The question was at which biaxial strain in the (001) plane the density of NbSi2 (I4/mmm) reaches 5.67 g/cm³, to within 0.01 g/cm³. I've tried to answer it with LDA calculations in VASP 6.6.1. We can run at -0.5, 0, +0.5 and +1 %, but not at anything in between or beyond those.

I started at 0 %, which gave 5.76 g/cm³.

Because stretching a crystal usually lowers its density, a value that is too high tells you which side of the range to search. I therefore went to +1 % and got 5.68 g/cm³. That falls within the tolerance, so no further runs were needed.